### Controlling the effective electron mass of SiO2 (Ima2) through the biaxial strain in the (100) plane

The question is at which biaxial strain in the (100) plane the effective electron mass of SiO2 (Ima2) reaches 2.401 mₑ, within 0.040 mₑ. Calculations with PBE in CP2K 2026.2 provide the answer. The underlying structures are those obtained from an earlier relaxation with PBEsol. Only the settings 0, +0.75, +1.5 and +2.25 % can be examined, as the runs are restricted to these values.

Starting at +0.75 %, the calculation gives 2.106 mₑ. The value is too low, but the direction of the required change is not yet known. A calculation at +2.25 % gives 1.559 mₑ. A straight line through the last two results reaches the target at about −0.06 %. The nearest available setting is 0 %, which gives 2.406 mₑ. This lies within the tolerance, and the search ended there.